We calculate the substitution energy of 9 tin-doped crystals one by one with SevenNet-l3i5 in SevenNet until one reaches 1.1 eV within 0.2 eV. The following table collects the distance to the site's neighbours of the candidates from earlier calculations.

\begin{tabular}{lrrr}
\hline
candidate & crystal structure & defect & mean distance to neighbours (Å) \\
\hline
Bi3SbTe3Se3 & – & Sn-doped, sheet, cell of 20 atoms & 3.0581 \\
GaInP2 & Pmn2\_1 & Sn-doped, −2.25\% biaxial strain in the (001) plane, cell of 32 atoms & 2.5320 \\
GaInAsP & R3m & Sn-doped, cell of 32 atoms & 2.6992 \\
ZrHfTiN3 & P3m1 & Sn-doped, +3\% biaxial strain in the (0001) plane, cell of 24 atoms & 2.2614 \\
Th2GaH4 & I4/mcm & Sn-doped, cell of 42 atoms & 3.2286 \\
SiN2 & Pa-3 & Sn-doped, cell of 48 atoms & 2.1048 \\
Ba2MgGa7 & P-4m2 & Sn-doped, cell of 40 atoms & 2.7812 \\
Cs3Sb2Br9 & P-3m1 & Sn-doped, cell of 28 atoms & 2.8439 \\
LiAlS2 & P3m1 & Sn-doped, cell of 36 atoms & 2.7281 \\
\hline
\end{tabular}

For tin-doped crystals, earlier results show that the substitution energy mostly falls as the distance to the site's neighbours rises, with a larger distance to the site's neighbours giving a lower substitution energy. This steers the search.

1. The search begins with Sn-doped ZrHfTiN3. Its substitution energy is 5.5 eV.
2. The last value lies above the target, so the next candidate needs a larger distance to the site's neighbours. We choose Sn-doped Bi3SbTe3Se3 (3.0581 Å), which gives 0.0 eV.
3. The linear estimate through the last two points is a distance to the site's neighbours of 2.8988 Å. The nearest candidate still open is Sn-doped Cs3Sb2Br9, with 2.8439 Å. The result is -0.2 eV.
4. For Sn-doped Cs3Sb2Br9, the value moves the wrong way despite its distance to the site's neighbours. So distance to the site's neighbours is not the only factor, and the search continues. To bring the value up, we take Sn-doped GaInAsP, a crystal with a smaller distance to the site's neighbours of 2.6992 Å. The result is 1.1 eV.

This crystal meets the criterion, and the search closes.